Which of the crystals of three elements has the minimum direct gap we need

The question was which of 13 crystals of three elements has a minimum direct gap of 6.06 eV, to within 0.20 eV. I calculated the minimum direct gap for one candidate at a time with r2SCAN in VASP. From earlier calculations, the mean nearest-neighbour distance of each candidate is as follows:

| candidate | structure | mean nearest-neighbour distance (Å) |
|---|---|---|
| Al4As3P | Cm | 2.42 |
| YBO3 | cubic perovskite | 1.87 |
| In6As5P | P3m1 | 2.62 |
| AgPbI3 | Cmcm | 3.12 |
| AlAgSe2 | I-42d | 2.46 |
| TlPbI3 | cubic perovskite | 3.40 |
| MgZn3O4 | Cm | 1.97 |
| SiSn3C4 | P-43m | 2.02 |
| GaAl3N4 | R-3m | 2.03 |
| GaIn3Se4 | I-42m | 2.68 |
| CuAgSe | Cmcm | 2.44 |
| Ge2SnSe3 | Cm | 2.66 |
| ZrSi2O6 | C2 | 1.66 |

Earlier results for crystals of three elements show that those with a larger mean nearest-neighbour distance mostly have a smaller minimum direct gap, and I used that to guide the choice.

1. First up was AlAgSe2, at 1.78 eV.
2. With the result too low, I turned to YBO3, which has a smaller mean nearest-neighbour distance (1.87 Å), and obtained 4.01 eV.
3. Since the result is below the target, I picked ZrSi2O6, whose mean nearest-neighbour distance is smaller, at 1.66 Å. It came out at 6.11 eV.

This crystal fits the target, so no further candidates needed checking.